Using Quantum ESPRESSO 7.5 at the PBEsol level, I search for the pressure that brings the band gap of SnO2 (rutile) to 1.451 eV, with a tolerance of 0.030 eV. Only the settings 0, 4, 8 and 12 GPa could be computed, so the answer has to be chosen from among them.

A first calculation at 0 GPa results in 0.837 eV. I began at an extreme of the setting range and obtained a value below the target. That left settings on one side only, and I continued with 8 GPa, which yielded 1.245 eV. From a linear estimate based on the last two runs, I expect the target near 12.0 GPa. I run the closest available setting, 12 GPa, and obtain 1.434 eV. This is close enough to 1.451 eV to meet the tolerance, and I stopped there.